### The in-plane stress of GaCuW2O8 (C2/c) and the biaxial strain in the (100) plane that delivers it

We set out to find which biaxial strain in the (100) plane gives GaCuW2O8 (C2/c) an in-plane stress of -2.567 GPa, within 0.500 GPa, by calculating with PBEsol in VASP 6.6.1. Any answer has to come from a short list, since runs are available at -2, -1, +1 and +2 % and nowhere in between.

Starting at -2 %, we obtain -5.428 GPa.

Because more stretching needs more tensile stress, a value that is too low points towards +1 %. Running that setting yields 2.684 GPa.

The linear estimate from the two latest runs is about -0.9 %. Running at -1 %, the nearest possible setting, gives -2.690 GPa.

That lies within the tolerance, and no further runs are needed.